### Searching crystals of three elements for a crystal with the effective hole mass I need

The aim is to find, among 9 crystals of three elements, a crystal whose effective hole mass is 0.5 mₑ to within 0.1 mₑ. Each candidate is calculated in turn with SCAN using VASP 6.6.1.

Earlier calculations already give the minimum direct gap for every candidate, as listed here:

```
candidate,minimum direct gap (eV)
LaTeCl (P4/nmm),0.99
ThPdSn (half-Heusler),0.74
AlInP2 (P3m1),2.03
Na2PbO2 (C2/c),2.26
LuSbO4 (P2_12_12),2.26
Pb4Se3S (P-6m2),1.33
ScAlN2 (P4/mmm),1.12
AlInAs2 (P-4m2),1.08
LuAlO3 (R-3c),3.98
```

In earlier results for crystals of three elements, those with a larger minimum direct gap have mostly had a larger effective hole mass as well, and this guides the choice here.

1. First up is LuAlO3, with a result of 1.0 mₑ.
2. As the result lies above the target, the search continues with Na2PbO2, where the minimum direct gap is smaller at 2.26 eV, and obtains 5.4 mₑ.
3. This is a step away from the target for Na2PbO2, which the rule of thumb did not predict, so the minimum direct gap is not the whole story. The search continues with the remaining candidates. Being too high, this calls for a candidate with a minimum direct gap that is smaller. ThPdSn, at 0.74 eV, gives 0.3 mₑ.
4. A straight line through the last two results puts the target at a minimum direct gap of about 0.80 eV. Of the remaining candidates, LaTeCl comes closest at 0.99 eV, and it gives 0.5 mₑ.

Since this meets the target value 0.5 mₑ, the search is finished.